Target: a band gap of 2.17 eV, within 0.20 eV. The candidates are 10 crystals of space group P3_121. Their band gap is calculated one by one with PBE in VASP.

Earlier calculations give the mean nearest-neighbour distance of each candidate. The table lists them.

| candidate | mean nearest-neighbour distance (Å) |
|---|---|
| SiO2 | 1.6255 |
| BNO4 | 1.4085 |
| HgS | 2.6797 |
| HgO | 2.0574 |
| ZnS | 2.5051 |
| FePO4 | 1.6020 |
| GaBiO4 | 1.8922 |
| BeCl2 | 2.0391 |
| GaPO4 | 1.5958 |
| CdS | 2.5894 |

Among crystals of space group P3_121, a larger mean nearest-neighbour distance mostly goes with a smaller band gap. Earlier results show this. The choice of candidate follows from it.

The first candidate is FePO4. Its band gap comes out at 1.18 eV. The result is below the target. So a crystal with a smaller mean nearest-neighbour distance comes next: BNO4, at 1.4085 Å. It yields 5.06 eV. The last two results suggest, on a straight line, a mean nearest-neighbour distance of about 1.5526 Å. The nearest candidate still open is GaPO4 (1.5958 Å). Its result is 4.41 eV. In total, three runs were made. None produced the wanted crystal. Judging by the results and the guiding rule, the mean nearest-neighbour distance sought lies between 1.5958 Å and 1.6020 Å. No remaining candidate has a mean nearest-neighbour distance in that span. The closest value, 1.18 eV, belongs to FePO4.